**The maximum zone-centre phonon frequency without LO shift of SiO2 (C222_1) as a function of pressure**

Calculations with PBEsol, done in the unnamed code, are used to find the pressure at which the maximum zone-centre phonon frequency without LO shift of SiO2 (C222_1) comes to 1234 cm⁻¹, within a tolerance of 1 cm⁻¹. For reference, the available settings are 0, 1.5, 3 and 4.5 GPa, and no others.

The search starts at 4.5 GPa, with a result of 1251 cm⁻¹.

A value above the target at the outermost setting leaves settings on one side only. The next, 3 GPa, yields 1246 cm⁻¹.

A straight line through the last two runs reaches the target at about -0.6 GPa. The nearest available setting is 0 GPa, which gives 1234 cm⁻¹.

The value is now close enough to 1234 cm⁻¹, and the search ends after three runs.